For HfTa2C3 (Immm), the biaxial strain in the (001) plane giving a mean nearest-neighbour distance of 2.251 Å within 0.001 Å is located with PBEsol calculations in VASP. Runs are restricted to 0, +0.75, +1.5 and +2.25 %, and no other settings can be used.

The calculation at 0 % yields 2.236 Å.

It is known that stretching a crystal usually moves its atoms apart. With the current value too low, +0.75 % was therefore chosen next, and 2.242 Å was obtained.

The last step went the right way but not far enough, so +2.25 % is tried next. It gives 2.252 Å.

Since the target is reached within the tolerance, the search is complete.